The goal is a mean nearest-neighbour distance of 1.689 Å for ZrSiO4 (I4_1/amd), give or take 0.001 Å. The question is what biaxial strain in the (110) plane gets there. We use rigid-ion Morse calculations in LAMMPS to find out. Runs were possible at a fixed set of settings only. These were 0, +1.5, +3 and +4.5 %.

At 0 %, the calculation gives 1.682 Å. It is known that stretching a crystal usually moves its atoms apart. With the value too low, the search turns to +1.5 %. The result there is 1.689 Å. The target is reached, and the search ends after two runs.